# Finding a wanted minimum optical phonon frequency within crystals that contain indium

The target was a minimum optical phonon frequency of 47 cm⁻¹, within 3 cm⁻¹, among 9 crystals that contain indium. Calculations used PET-MAD-S 1.6 in UPET, one candidate at a time. The bulk modulus of each candidate was known from earlier calculations and is listed below.

```
candidate   structure  bulk modulus (GPa)
In2CuAg          Pmm2               66.11
InPd7           Fm-3m              156.17
AlGa4InAs6       P3m1               62.64
AlIn4As3N2         C2               84.33
TiInRu2        P4/mmm              172.23
AlIn2SbAs2       Imm2               54.18
Ti4AlInC2       P-6m2              133.05
YScInN3          Imm2              182.03
Lu2InN3        I4/mmm              169.81
```

The search drew on earlier results for crystals that contain indium, in which a higher bulk modulus mostly coincided with a higher minimum optical phonon frequency. Candidate 1, InPd7, gave a minimum optical phonon frequency of 82 cm⁻¹. Too high. A lower bulk modulus was sought, and AlIn4As3N2, at 84.33 GPa, gave 75 cm⁻¹. Since the value exceeded the target, AlIn2SbAs2 was chosen for its lower bulk modulus of 54.18 GPa. Its result was 48 cm⁻¹. This crystal met the target, so the search stopped here.